The biaxial strain in the (001) plane is sought at which ReTcB4 (C2/m) has a density of 10.15 g/cm³ within 0.02 g/cm³. Each run is a PBEsol calculation in VASP 6.6.1. Calculations are available only at -1.5, -0.75, 0, +0.75 and +1.5 %.

Starting at -0.75 % gives 10.25 g/cm³. Because stretching a crystal usually lowers its density, a value that is too high calls for a move to +0.75 %. That setting gives 10.02 g/cm³.

A linear estimate from the last two runs puts the target near -0.10 %. The closest setting available is 0 %, which gives 10.14 g/cm³. This meets the target within the tolerance, and no further runs are needed.